Finding the right band gap among crystals that contain oxygen

Which of 13 crystals that contain oxygen has a band gap of 5.44 eV, to within 0.20 eV? To find out, the band gap is calculated for one candidate at a time with HSE06 in the unnamed code. For every candidate, the mean atomic mass is known in advance:

```
candidate         mean atomic mass (u)
LiAlO2 (R-3m)                    16.48
GaAsO4 (P3_121)                  34.77
MgO (P6_3/mmc)                   20.15
BaO (CsCl type)                  76.66
MgO2H2 (P-3m1)                   11.66
Ga2O3 (corundum)                 37.49
MgO (wurtzite)                   20.15
SiO2 (P4_12_12)                  20.03
SiO2 (P3_121)                    20.03
ZrO2 (Pca2_1)                    41.07
Ga2O3 (P-3m1)                    37.49
MgO (P6_3mc)                     20.15
Sr2SeO (P4/mmm)                  67.55
```

For crystals that contain oxygen, past results indicate that the mean atomic mass and the band gap tend to move in opposite directions. A higher mean atomic mass therefore points to a smaller band gap, which informs the next choice. Beginning with SiO2 (P3_121), we obtain a band gap of 7.81 eV. To bring the value down, the next choice has a higher mean atomic mass: ZrO2, at 41.07 u, giving 5.58 eV. This crystal is the one the search set out to find.